The question is which of 13 crystals that contain zinc has a minimum direct gap of 1.330 eV, within 0.060 eV. The minimum direct gap is calculated for one candidate at a time, with PBEsol in the unnamed code.

Earlier calculations give the formation energy of each candidate. The table lists them.

```json
[
  {"candidate": "Mg2Zn2SeS3", "structure": "P3m1", "formation energy (eV/atom)": -1.07},
  {"candidate": "ZnO", "structure": "wurtzite", "formation energy (eV/atom)": -1.47},
  {"candidate": "CaZnO2", "structure": "P-4m2", "formation energy (eV/atom)": -2.12},
  {"candidate": "Mg3ZnO4", "structure": "P4/mmm", "formation energy (eV/atom)": -2.42},
  {"candidate": "Zn6TeSe5", "structure": "P3m1", "formation energy (eV/atom)": -0.60},
  {"candidate": "ZnAg2O4", "structure": "I4_1/amd", "formation energy (eV/atom)": -0.38},
  {"candidate": "Zn3HgSeS3", "structure": "R3m", "formation energy (eV/atom)": -0.62},
  {"candidate": "Zn2CdSe3", "structure": "P6_3mc", "formation energy (eV/atom)": -0.61},
  {"candidate": "MgZnCd2S4", "structure": "P3m1", "formation energy (eV/atom)": -0.86},
  {"candidate": "ZnCd3Se4", "structure": "P3m1", "formation energy (eV/atom)": -0.57},
  {"candidate": "ZnCd5Se3S3", "structure": "P3m1", "formation energy (eV/atom)": -0.61},
  {"candidate": "SrCaZn4P4", "structure": "C2/m", "formation energy (eV/atom)": -0.71},
  {"candidate": "Zn3Hg2S5", "structure": "R3m", "formation energy (eV/atom)": -0.54}
]
```

Earlier results for crystals that contain zinc show a pattern. Those with a higher formation energy mostly have a smaller minimum direct gap. This guides our choice among them.

The first crystal tried is ZnCd3Se4. The result is 0.564 eV. The value is too low. We therefore choose a crystal with a lower formation energy. That crystal is Mg2Zn2SeS3, with -1.07 eV/atom. It gives 1.790 eV. A linear estimate suggests a formation energy of about -0.88 eV/atom. No remaining candidate is closer to this than MgZnCd2S4, at -0.86 eV/atom. The calculation gives 1.464 eV. A linear estimate from the last two results points to a formation energy of about -0.77 eV/atom. The closest remaining candidate is SrCaZn4P4, with -0.71 eV/atom. Its result is 0.954 eV. The guiding rule and the results so far point to a formation energy between -0.86 eV/atom and -0.71 eV/atom. Among the untried candidates, none falls in this interval. The search therefore ends here. Of all the results, MgZnCd2S4's value of 1.464 eV came closest.